## Finding the pressure that gives CaHfSe3 (cubic perovskite) a chosen minimum direct gap

PBE calculations in the unnamed plane-wave code are used to find the pressure at which the minimum direct gap of CaHfSe3 (cubic perovskite) equals 0.68 eV to within 0.01 eV. Runs are available at -2, -1, 0, 0.3, 0.7, 1.5, 3 and 5 GPa and at no other settings.

The search opens with a run at 0 GPa, which gives 0.86 eV. Since the result is above the target and one run gives no direction, we add a run at 1.5 GPa, which yields 0.80 eV. Fitting a straight line through the last two runs, we expect the target near 4.50 GPa. The closest setting available is 5 GPa, and there the result is 0.68 eV. This is within the tolerance, so the search is complete.